Which share of In replaced by Ga gives InSb (zinc blende) a maximum zone-centre vibration frequency of 202.44 cm⁻¹? The tolerance is 1.00 cm⁻¹. Runs with r2SCAN in the unnamed code settle this. Each run must use one of the settings 0, 37.5, 62.5, 87.5 and 100 %.

A first calculation at 62.5 % yields 206.18 cm⁻¹. The target is lower. With one run only, the way to go is unclear. The next run is at 0 %. It gives 172.05 cm⁻¹. Between 0 % and 62.5 % the value passes the target. The setting 37.5 % is tried next. It yields 199.01 cm⁻¹. No available setting meets the target of 202.44 cm⁻¹. The two neighbouring settings 37.5 % and 62.5 % bracket it. Both results fall outside the tolerance. The nearest is 37.5 %, which gives 199.01 cm⁻¹. Linear interpolation puts the target near 49 %.